Which of the crystals that contain gallium reaches a chosen formation energy

Among 11 crystals that contain gallium, we seek a formation energy of -0.33 eV/atom, allowing a deviation of 0.04 eV/atom. Calculations with PET-MAD-S 1.6+D3(BJ) in UPET proceed one candidate at a time. The following table lists the mean atomic mass of each candidate, which is known beforehand.

```
candidate     structure  mean atomic mass (u)
Al6Ga2P7N            Cm                    33
Ga4TeSeS2          P3m1                    69
KGaTeS              R3m                    67
Sc2Al2GaInN6         C2                    34
Ga5InSe6             Cm                    78
Ga3In3Sb2P4          Cm                    77
Al3GaSbAs3          R3m                    62
Sc2GaInB2N6          C2                    32
Ga5Sb2P3            R3m                    69
Al5GaSb6             Pm                    78
GaAl3N4            P3m1                    26
```

Within crystals that contain gallium, a crystal with a higher mean atomic mass mostly also has a higher formation energy, according to earlier results. The choice of the next candidate rests on this.

The search starts with Ga4TeSeS2. Its formation energy is -0.65 eV/atom. The value lies below the target. We therefore choose Al5GaSb6, with a higher mean atomic mass of 78 u, and obtain -0.22 eV/atom. A straight line through the last two results puts the target at a mean atomic mass of about 76 u. Among the remaining candidates, Ga3In3Sb2P4 comes nearest (77 u), and it gives -0.30 eV/atom. This crystal matches the target -0.33 eV/atom and ends the search after three runs.